# Finding a target band gap among crystals that contain gold

Which of 8 crystals that contain gold has a band gap of 1.1 eV, within 0.1 eV? We calculate the band gap with HSE06 in VASP 6.6.1, one candidate at a time.

Here is the formation energy for each candidate, taken from earlier calculations.

\begin{tabular}{lr}
\hline
candidate & formation energy (eV/atom) \\
\hline
Au2MoO4 (spinel) & -0.7243 \\
ScAuS2 (R-3m) & -1.3797 \\
LaAuSe2 (Pnnm) & -1.4656 \\
ScAuTe2 (R-3m) & -0.9032 \\
ScAuSe2 (R-3m) & -1.2313 \\
ScAuO2 (R-3m) & -2.3631 \\
LaScAu2O4 (C2/m) & -2.2820 \\
NaSr2AuO4 (P4/mmm) & -1.8218 \\
\hline
\end{tabular}

Among crystals that contain gold, earlier results link formation energy and band gap: those with a higher formation energy mostly have a smaller band gap. This helps us pick. First candidate: LaScAu2O4. Result: 3.3 eV. Above the target. Next candidate: ScAuTe2, with a higher formation energy of −0.9032 eV/atom. Result: 1.1 eV. This crystal meets the target of 1.1 eV. The search ends after two runs.